Using VASP and PBE, the product of resistivity and mean free path of 14 crystals that contain palladium is calculated candidate by candidate until one reaches 14.0 ×10⁻¹⁶ Ω m² within 0.3 ×10⁻¹⁶ Ω m². From earlier calculations we already have the Fermi velocity for every candidate:

```
candidate   structure  mean Fermi velocity (×10⁵ m/s)
CoNiPd2          Pmm2                             2.8
Ni2PdPt        I4/mmm                             2.5
Pd3Pt      Cu3Au type                             2.6
VPd3       Cu3Au type                             2.2
Ni3Pd            Pmmm                             2.1
LiZnPd2       Heusler                            10.2
ScPd3      Cu3Au type                             3.7
TaPd           P4/nmm                             4.5
LiPd2Ge       Heusler                             7.0
Mn2CoPd         P-6m2                             3.7
Co2PdPt        P4/mmm                             3.1
MnPd2Sb       Heusler                             5.6
Fe2PdPt        I4/mmm                             4.2
PdSb        NiAs type                             7.6
```

Here we rely on earlier results for crystals that contain palladium, in which a higher Fermi velocity mostly goes together with a larger product of resistivity and mean free path. To start, we take Ni2PdPt, which gives 6.0 ×10⁻¹⁶ Ω m². As the value falls short of the target, the next candidate should have a higher Fermi velocity. This is PdSb, at 7.6 ×10⁵ m/s, which gives 10.3 ×10⁻¹⁶ Ω m². Too low, then. Next is LiZnPd2, whose Fermi velocity of 10.2 ×10⁵ m/s is higher, and it yields 14.0 ×10⁻¹⁶ Ω m². With this crystal the search ends after three runs.